# On the biaxial strain in the (001) plane required for a given in-plane stress of Hg6Te3SeS2 (Cm)

The task is to find the biaxial strain in the (001) plane at which the in-plane stress of Hg6Te3SeS2 (Cm) reaches 1.09 GPa, within 0.10 GPa. This is answered by calculations with LDA in VASP. Only the settings -2, -1, +1 and +2 % are available for the runs.

The first run, at -2 %, gives -1.24 GPa. The result so far is too low, and since more stretching needs more tensile stress, the setting +1 % is the appropriate next step. It gives 0.59 GPa. Taking the last two runs and assuming a straight line, the target is expected near +1.8 %. The nearest possible setting is +2 %, and it gives 1.14 GPa. This is within the tolerance, and the search ends here.